Which of 12 crystals of four elements has a net spin moment per atom of 1.1 μB, within 0.1 μB? The net spin moment per atom is calculated for one candidate at a time with PBE in FLEUR. The geometries come from a prior relaxation with PBEsol, a method other than the one used for the properties. Earlier calculations give the density of states near the Fermi level for every candidate, as the following table shows.

```
candidate    structure  DOS within 0.2 eV of the Fermi level (states/eV per atom)
FeCoNi2B2         Fmm2                                                       0.93
GaCo2NiN        P4/mmm                                                       0.65
ZrHfCrN3          I4mm                                                       0.35
AlInCo6N2       P4/mmm                                                       0.69
MnFeNi5Ru         Pmm2                                                       1.06
Co2Ni2PdPt3       P4mm                                                       1.24
MnFeCoNi          Pmmm                                                       1.34
HfTi2CrN4         Pmmm                                                       0.39
CrInFeCu          P4mm                                                       0.88
MnAl2Pt4Ir        R-3m                                                       0.59
TiVMnCo           P4mm                                                       0.83
FeCo2Ni2Pt3       P4mm                                                       1.22
```

The choice of candidates is guided by a trend seen in earlier results for crystals of four elements: where the density of states near the Fermi level is higher, the net spin moment per atom is mostly larger as well. Candidate 1 is AlInCo6N2, giving 0.5 μB. Since the value is too low, the next crystal should have a higher density of states near the Fermi level. The choice is FeCo2Ni2Pt3, at 1.22 states/eV per atom, and it yields 1.1 μB. The result matches the target of 1.1 μB within the tolerance, and this crystal is the one sought. The search ends after two runs.